## Finding the crystal among crystals that contain aluminium with the wanted band gap

The task is to pick out, from 10 crystals that contain aluminium, one with a band gap of 4.4 eV within 0.1 eV. The candidates are calculated singly with vdW-DF2 in SIESTA. For each candidate, the mean nearest-neighbour distance is known from calculations done before. The values are:

| candidate | mean nearest-neighbour distance (Å) |
|---|---|
| AlN (rock salt) | 2.0756 |
| ScAlN2 (P4/mmm) | 2.2072 |
| ScAlO3 (R3m) | 1.9588 |
| ScAlN2 (P3m1) | 1.9856 |
| Sc3Al2N5 (I4/mmm) | 2.1623 |
| Sc2AlN3 (Immm) | 2.1789 |
| AlP (wurtzite) | 2.4293 |
| AlInO3 (R3m) | 1.9934 |
| Al2O3 (C2/m) | 1.8297 |
| GaAlN2 (P3m1) | 1.9565 |

For crystals that contain aluminium, past results suggest that a smaller band gap usually comes with a larger mean nearest-neighbour distance. We pick candidates with that in mind.

Our first calculation, for Sc2AlN3, gives 0.7 eV. That is too low, so we moved to a crystal with a smaller mean nearest-neighbour distance: GaAlN2, at 1.9565 Å. It gives 2.4 eV. Since we fell short, the next candidate is Al2O3, whose mean nearest-neighbour distance is smaller at 1.8297 Å. It comes out at 4.4 eV. That matches the target of 4.4 eV, so this crystal is our answer and the search is done.